A target density of 2.471 g/cm³, with a tolerance of 0.006 g/cm³, is set for SiGeO4 (P-6m2). The required pressure is located by calculations with r2SCAN in the unnamed plane-wave code. Calculations can be carried out at 0, 2, 4 and 8 GPa and at no other settings.

At 0 GPa, a value of 2.438 g/cm³ is obtained in the first run. Because pressure raises the density, and the value so far is too low, the search was moved to 2 GPa. A value of 2.472 g/cm³ was found. This is within the tolerance, and the search ends after two runs. For exactly 2.471 g/cm³, interpolation between the runs indicates a setting of about 1.94 GPa.